### Search among crystals that contain selenium for a crystal with a prescribed linear thermal expansion coefficient at 300 K

To find a crystal among 9 crystals that contain selenium with a linear thermal expansion coefficient at 300 K of 28.6 ×10⁻⁶/K (within 0.8 ×10⁻⁶/K), candidates were calculated one after another at the PBEsol level using Quantum ESPRESSO. The bulk modulus of each candidate is known from earlier calculations and is listed in the following table.

| candidate | bulk modulus (GPa) |
|---|---|
| Rb2Se (antifluorite) | 15.44 |
| ZnAl2Se4 (I-4) | 42.80 |
| BeCdTeSe (Pmm2) | 56.01 |
| Ba4Se3S (Pm-3m) | 41.78 |
| VSe (WC type) | 152.62 |
| NaLiSe (half-Heusler) | 29.17 |
| Sr4SeS3 (Pm-3m) | 51.08 |
| TiSe (WC type) | 129.92 |
| NaNbSe2 (P6_3/mmc) | 67.94 |

In earlier results for crystals that contain selenium, crystals with a higher bulk modulus mostly had a smaller linear thermal expansion coefficient at 300 K, which guides the selection here.

The search starts with BeCdTeSe, which yields a linear thermal expansion coefficient at 300 K of 7.4 ×10⁻⁶/K.

Since the result falls short of the target, we moved to a lower bulk modulus and calculated Rb2Se (15.44 GPa), obtaining 28.2 ×10⁻⁶/K.

As this value agrees with 28.6 ×10⁻⁶/K within the tolerance, this is the crystal sought, and the search ends here.